Finding the pressure that gives C (diamond) a target maximum zone-centre phonon frequency without LO shift

Calculations with PBEsol in Quantum ESPRESSO 7.5 are used to find at which pressure the maximum zone-centre phonon frequency without LO shift of C (diamond) comes to 1326.49 cm⁻¹, within 0.80 cm⁻¹. Runs are possible only at 0, 2, 4 and 6 GPa.

We start at 0 GPa. The result is 1309.39 cm⁻¹. The search started at an end of the range. That result is too low. The remaining settings all lie on one side. We run 4 GPa next and obtain 1320.75 cm⁻¹. From a straight line through the last two points, the target lies at about 6.0 GPa. The run at 6 GPa gives 1326.34 cm⁻¹. This is within the tolerance, so the search ends.